## Search among crystals that contain zinc for a given minimum direct gap

One candidate at a time, r2SCAN0 calculations in VASP are used to find which of 9 crystals that contain zinc reaches a minimum direct gap of 1.992 eV, to within 0.200 eV. The crystal structures had been relaxed beforehand with PBEsol. Known mean atomic masses of the candidates:

| candidate | mean atomic mass (u) |
|---|---|
| ZnO (zinc blende) | 41 |
| MgZn2CdO4 (P3m1) | 41 |
| Zn2TeS (P3m1) | 73 |
| La2ZnSnO6 (R-3) | 56 |
| K2ZnCdP2 (P-6m2) | 53 |
| K2ZnCdAs2 (P-6m2) | 68 |
| La2ZrZnO6 (R-3) | 53 |
| ZnO (rock salt) | 41 |
| K2ZnCdSb2 (P-6m2) | 83 |

For crystals that contain zinc, a higher mean atomic mass has mostly been found together with a smaller minimum direct gap in earlier results. The next candidate was selected on this basis. For K2ZnCdAs2, taken first, the minimum direct gap is found to be 1.339 eV. Below target, hence a candidate with a lower mean atomic mass: K2ZnCdP2 (mean atomic mass 53 u) gives 1.975 eV. The crystal sought is therefore this one. No further candidates were examined.